This section searches 11 crystals that contain iron for a net spin moment per atom of 0.4 μB, within 0.1 μB. Each candidate is calculated in turn with r2SCAN in VASP 6.6.1. A prior relaxation with PBE provided the structures for these calculations.

The following table gives the density of states near the Fermi level of each candidate. The values come from earlier calculations.

| candidate | DOS within 0.2 eV of the Fermi level (states/eV per atom) |
|---|---|
| GaFe2B2 (Cmmm) | 0.2 |
| Fe2Ni (I4/mmm) | 0.7 |
| Ca2NbFeO6 (P4/mmm) | 0.1 |
| FeNiN (P4/mmm) | 0.6 |
| FeNi4Cu2Pt (P4mm) | 0.8 |
| MnFeNi3Pt3 (P-4m2) | 0.4 |
| MnFe2Pd3 (P2/m) | 0.5 |
| Fe3Ni2 (Immm) | 0.7 |
| GdFePt (Imma) | 0.7 |
| FeRuSb2O6 (C2/m) | 0.3 |
| FeCo2Pd (P4mm) | 0.8 |

For crystals that contain iron, earlier results link density of states near the Fermi level and net spin moment per atom. A higher value of one mostly comes with a higher value of the other. The choice of candidates follows this.

The search starts with FeNiN. The result is 1.0 μB. The result is too high. So the search turns to a lower density of states near the Fermi level. The choice is MnFeNi3Pt3, at 0.4 states/eV per atom. Its result is 1.3 μB. The value for MnFeNi3Pt3 moved away from the target. This shows that the density of states near the Fermi level is only part of the picture. The search proceeds. With the value too high, the next choice is Ca2NbFeO6, which has a lower density of states near the Fermi level of 0.1 states/eV per atom and gives 0.5 μB. This value is close enough to the target. No further crystal is checked.